Choice of strain along [110] under uniaxial stress to reach a specified density for Pt (fcc)

Using UPET 0.3.1 with PET-OMat-S, a series of runs is made to locate the strain along [110] under uniaxial stress at which the density of Pt (fcc) matches 20.76 g/cm³ to within 0.01 g/cm³. The set of permitted settings is limited to -2.4, -1.6, -0.8 and 0 %, and any run must use one of these.

Starting at 0 % yields 20.73 g/cm³. It is known that stretching a crystal usually lowers its density. With the present value too low, the search therefore moves to −1.6 %, which returns 20.81 g/cm³. A straight line through the last two runs reaches the target at about −0.60 %. The nearest available setting is −0.8 %, which gives 20.76 g/cm³. This is within tolerance of the target, so the search ends here.